I searched for the strain along [100] under uniaxial stress at which the maximum zone-centre phonon frequency without LO shift of SiGe (Ama2) is 475.41 cm⁻¹, give or take 0.80 cm⁻¹, using LDA in CP2K 2026.2. Runs are possible at -1.6, -0.8, 0, +0.8 and +1.6 % and at no setting in between.

Starting at -0.8 %, the calculation gave 485.96 cm⁻¹. Too high, but with only one run I couldn't tell which way to move. A second run at +0.8 % gave 476.99 cm⁻¹. The step was in the right direction but too short, so the next run was at +1.6 %, giving 474.94 cm⁻¹. This lands close enough to the target of 475.41 cm⁻¹, and the search ended after three runs. For exactly 475.41 cm⁻¹, interpolating between the runs suggests roughly +1.417 %.